## RuSi (CsCl type): finding the biaxial strain in the (110) plane that gives the wanted density

This page records a search for the biaxial strain in the (110) plane that brings the density of RuSi (CsCl type) to 8.555 g/cm³ (tolerance 0.020 g/cm³), using PW91 in GPAW 26.7.0. Runs are possible at -1.5, 0, +1.5 and +3 % and at no other settings.

I started at 0 %, which gives 8.414 g/cm³.

The result so far is too low. Since stretching a crystal usually lowers its density, I moved to -1.5 %, which gives 8.545 g/cm³.

That is close enough to 8.555 g/cm³, so I ended the search here.